The aim is to find the biaxial strain in the (001) plane at which SnTe (rock salt) has a density of 6.87 g/cm³, within 0.04 g/cm³. Method: PBEsol in ABINIT 10.8.3. Runs are possible only at the following settings: -3, -1.5, 0, +1.5 and +3 %.

Starting at +1.5 % gives 6.40 g/cm³.
The value so far is too low. Since stretching a crystal usually lowers its density, the next setting is 0 %. It gives 6.60 g/cm³.
The last two results, joined by a straight line, hit the target at about -2.0 %. A run at -1.5 %, the nearest setting, gives 6.80 g/cm³.
The direction holds, so the next run continues to -3 %. It gives 7.01 g/cm³.
Neither neighbour is within the tolerance: -3 % and -1.5 % bracket 6.87 g/cm³ but both miss. Closest: -1.5 %, at 6.80 g/cm³. A straight line between the two gives roughly -2.0 %.